The aim is to find, among 11 crystals with the rock-salt structure, one with a minimum direct gap of 10.213 eV, within 0.300 eV. Candidates are calculated one by one with LAK in VASP. Candidates and their formation energy, from prior calculations:

| candidate | formation energy (eV/atom) |
|---|---|
| CaS | -2.471 |
| GeTe | 0.114 |
| InN | 0.036 |
| SrS | -2.493 |
| KF | -3.031 |
| LaN | -1.540 |
| LiCl | -2.147 |
| LiF | -3.261 |
| RbBr | -2.130 |
| MgS | -1.649 |
| SrTe | -1.908 |

For crystals with the rock-salt structure, previous results link a higher formation energy to a smaller minimum direct gap in most cases, which informs the next choice.

The first candidate is LaN, with a calculated minimum direct gap of 0.521 eV. Too low. The next choice is LiF, whose formation energy is lower at -3.261 eV/atom. It yields 10.316 eV. This crystal meets the criterion, so no further candidates are checked.